**Search for the pressure that gives CaZnSn2Se4 (P4mm) a target mean nearest-neighbour distance**

For CaZnSn2Se4 (P4mm), the pressure is varied until the mean nearest-neighbour distance equals 2.7307 Å within 0.0020 Å. All runs use rev-vdW-DF2 in VASP 6.6.1. Only the settings 0, 1, 2 and 4 GPa can be used for runs.

The first run is made at 0 GPa. Result: 2.7525 Å. So far the result is too high. It is known that pressure usually brings the atoms closer together. The next setting was therefore 2 GPa, which gave 2.7314 Å. This is within the tolerance of the target, and the search ends.